## Searching among crystals that contain manganese for a crystal with a chosen band gap

The aim is to find which of 10 crystals that contain manganese has a band gap of 3.46 eV, within 0.05 eV, calculating one candidate at a time with PBE0 in VASP. The crystal structures used here had been relaxed beforehand with r2SCAN.

For all candidates the mean atomic mass is known in advance, as the table shows.

```
candidate  structure  mean atomic mass (u)
CaMnO2        P4/mmm                  31.8
MnSiN2        Pna2_1                  27.8
MnCdSe2          R3m                  81.3
MnCdTe2           Cm                 105.6
MgMnTeSe        Pmm2                  71.5
NaMnBi        P4/nmm                  95.6
MnCdSe2           Cm                  81.3
BaSrMn2O6      P-6m2                  43.1
MnCdTe2          R3m                 105.6
MnCdS2            Cm                  57.9
```

For crystals that contain manganese, earlier results indicate that band gap mostly falls where mean atomic mass is higher. The search uses this to pick candidates. A first calculation on MnCdTe2 (R3m) yields 2.13 eV. Since the result is too low, MnCdS2 is chosen next for its lower mean atomic mass of 57.9 u, and it gives 3.35 eV. Too low. Next is BaSrMn2O6, whose mean atomic mass of 43.1 u is lower, with a result of 3.47 eV. The search is complete after three runs, since this crystal meets the target.